Electron affinity across films that contain antimony and the search for a target value

We want to find, among 11 films that contain antimony, one with an electron affinity of 2.300 eV, give or take 0.080 eV. I calculate the electron affinity with PBE in VASP for one candidate after the other.

Here is the mean nearest-neighbour distance of each candidate, as known from earlier calculations:

| candidate | crystal structure | film | mean nearest-neighbour distance (Å) |
|---|---|---|---|
| Ga5SbP4(100) | Imm2 | 6.0 Å | 2.40 |
| CdSnSbP(11-20) | R3m | 8.7 Å | 2.59 |
| AlInSbAs(11-20) | R3m | 8.7 Å | 2.60 |
| PbSbAsO6(11-20) | P312 | 10.4 Å | 1.93 |
| NaSbSeS(11-20) | R3m | 6.1 Å | 2.59 |
| TiCoSb(110) | half-Heusler | 10.4 Å | 2.46 |
| Ba3Cd2Sb4(010) | C2/m | 4.9 Å | 3.04 |
| Ga3Sb2As(11-20) | P3m1 | 4.3 Å | 2.54 |
| Al2InSb3(11-20) | P3m1 | 4.5 Å | 2.68 |
| Al2GaSb3(11-20) | P3m1 | 4.4 Å | 2.64 |
| Na3Sb(0001) | P6_3/mmc | 14.3 Å | 3.12 |

In earlier results for films that contain antimony, the ones with a larger mean nearest-neighbour distance were mostly the ones whose electron affinity was smaller, and that guided the order of the search.

The first candidate was Al2InSb3(11-20), with an electron affinity of 3.696 eV. Since the result is above the target, I moved to a larger mean nearest-neighbour distance and took Na3Sb(0001) (3.12 Å), which gave 2.324 eV. Since that is close enough to 2.300 eV, this crystal is the one the search was meant to find, and the search ends after two runs.